This entry records a search for the number of layers that brings the minimum direct gap of WS2 (P6_3/mmc) to 1.848 eV, with a tolerance of 0.006 eV. Each run uses LDA in PySCF. All structures used here had previously been relaxed with rev-vdW-DF2. The settings open to calculation are limited to 1, 2, 3 and 5 layers.

A first run at 2 layers yields 1.899 eV. This lies above the target. To establish the direction, a second run is carried out at 3 layers, which gives 1.844 eV. This lies within the tolerance, so the search ends here.